# Locating the biaxial strain in the (0001) plane at which CdHgS2 (R3m) attains a given in-plane stress

Using Stillinger-Weber in LAMMPS 22 Jul 2025, we determined the biaxial strain in the (0001) plane required for the in-plane stress of CdHgS2 (R3m) to equal 1.61 GPa within 0.30 GPa. Runs are available at -2.4, -1.2, +1.2 and +2.4 % and at no other settings.

We began at -2.4 %, which yielded -3.22 GPa.

It is known that more stretching needs more tensile stress. With the current value too low, the search moved to -1.2 %, where the result was -1.55 GPa.

From a linear estimate through the last two runs, the target should be reached at roughly +1.1 %. At +1.2 %, the closest accessible setting, the value was 1.47 GPa.

The result is within the tolerance, and no further runs were needed. In total the search took three runs.

For reference, the runs described above are summarised below in chronological order.

```
strain (%),in-plane stress (GPa)
-2.4,-3.22
-1.2,-1.55
1.2,1.47
```